For Ti (P6/mmm), the Fermi velocity is to reach 2.286 ×10⁵ m/s, within 0.004 ×10⁵ m/s. The strain along [1-100] under uniaxial stress needed for this is found with PBEsol calculations in the unnamed code. The available runs are limited to -1, -0.5, 0, +0.5 and +1 %.

At +1 %, the first run gives 2.249 ×10⁵ m/s. Too low a result at the end of the range leaves only one direction open. The first run gave such a result. The next run therefore uses +0.5 %. It yields 2.285 ×10⁵ m/s. The result is close enough to the target. The search took two runs.